The aim was to find the share of Sn replaced by Ge at which the density of HfSn3O8 (C2/m) reached 7.24 g/cm³, within 0.01 g/cm³. Calculations with SevenNet-l3i5 in SevenNet 0.13.0 were used to answer this. Only the settings 0, 33.3, 66.7 and 100 % were available for the runs.

The search began at 100 %, which gave 6.94 g/cm³. A value that was too low came from the first run, which had used the setting at the end of the range. The search therefore continued with 66.7 % on the only side left, and this run gave 7.07 g/cm³. Following a straight line through the last two points, the target was expected at about 23 %. The next run, at 33.3 %, gave 7.17 g/cm³. From the last two runs, a linear estimate placed the target near 10 %. The nearest available setting, 0 %, gave 7.24 g/cm³. This value was accepted as within the tolerance, which ended the search.